The strain along [0001] under uniaxial stress at which AlBiO3 (R3c) reaches a given band gap

Search for the strain along [0001] under uniaxial stress that brings the band gap of AlBiO3 (R3c) to 2.807 eV, within 0.005 eV. The values are calculated with PBEsol in Quantum ESPRESSO 7.5. Runs can be made only at -2.4, -1.2, 0, +1.2 and +2.4 %. Settings in between cannot be run.

Start at 0 %. Result: 2.758 eV. A second run is needed to find the direction, since the value is too low. At −1.2 % it gives 2.733 eV.

A straight line through the last two runs reaches the target at about +2.4 %. The nearest available setting is +2.4 %. It gives 2.805 eV. The tolerance is met. The search stops here.